A transverse speed of sound of 2.22 km/s, within 0.04 km/s, was sought among 12 crystals that contain molybdenum by calculating one candidate at a time with EAM in LAMMPS 22 Jul 2025. Values of the volume per atom, obtained in earlier calculations, are available for all candidates and are listed below.

| candidate | structure | volume per atom (Å³) |
|---|---|---|
| FeMo7 | Im-3m | 15.2 |
| TaW12Mo | P-1 | 16.0 |
| TaWMo2 | P2/m | 16.2 |
| PtMo3 | Pm-3n | 16.0 |
| TaWMo4 | Cmmm | 16.0 |
| TiTaMo2 | P2/m | 16.6 |
| TaPtMo2 | P4_2/mmc | 16.6 |
| Ta3Mo | Fm-3m | 17.3 |
| TiTaMo2 | Heusler | 16.5 |
| WMo3 | P2/m | 15.8 |
| Ti2CuMo9 | C2/m | 15.7 |
| TiTaAlMo | F-43m | 17.5 |

For crystals that contain molybdenum, earlier results indicate that the transverse speed of sound is mostly lower where the volume per atom is larger. This was taken into account when the candidates were chosen. The search was begun with Ti2CuMo9, for which 3.32 km/s was obtained. As the value exceeded the target, TiTaAlMo, whose volume per atom is larger at 17.5 Å³, was calculated next and gave 2.23 km/s. With this, the sought crystal was found after two runs in total.